For AlGa2As3 (Imm2), we look for the biaxial strain in the (001) plane that brings the band gap to 1.1 eV, allowing a tolerance of 0.1 eV. Each run is an HSE06@PBE calculation in GPAW 26.7.0. Before these calculations, the structures were relaxed with a different method, PBEsol. Calculations can be run only at the settings 0, +1.5, +3 and +4.5 %.

At 0 %, the first calculation yields 1.6 eV. Too high at the first, end-of-range setting. That leaves settings on one side only. The next, +1.5 %, gives 1.4 eV. The last step went the right way but not far enough, so we go further, to +3 %. This gives 1.1 eV. With this, the target of 1.1 eV is met within the tolerance, and we stop.